**Search over strain along [010] under uniaxial stress for a target transverse strain of NbB (Cmcm)**

Calculations with SevenNet-0 in SevenNet 0.13.0 were used to find the strain along [010] under uniaxial stress giving NbB (Cmcm) a transverse strain of -0.35 %, within 0.03 %. Runs were possible only at the following settings: -1, -0.5, +0.5 and +1 %.

The search began at +0.5 %, which gave -0.18 %.

The result up to this point was too high, and a crystal that is stretched in one direction usually shrinks across it. The search therefore went on with +1 %, which gave -0.34 %. With this the target was reached within the tolerance. The search took two runs in total.